Debye temperature of Ag (fcc) as a function of pressure

At which pressure does the Debye temperature of Ag (fcc) come to 286.0 K, within 2.0 K? Runs with PET-OMAD-S in UPET were made to find out. The set of settings was fixed in advance at 0, 3, 6 and 9 GPa, so runs could be made at these values only.

The search began at 0 GPa, which gave 254.2 K. With the first run already at the end of the available settings and its result too low, only one side was left to search. The run at 3 GPa followed and gave 267.4 K. A straight line through the last two runs reached the target at about 7.2 GPa. The nearest setting available, 6 GPa, gave 274.9 K. From the last two runs, a linear estimate pointed to about 10.4 GPa. At 9 GPa, the nearest setting available, the result was 284.6 K. The result fell within the tolerance, and no further runs were needed.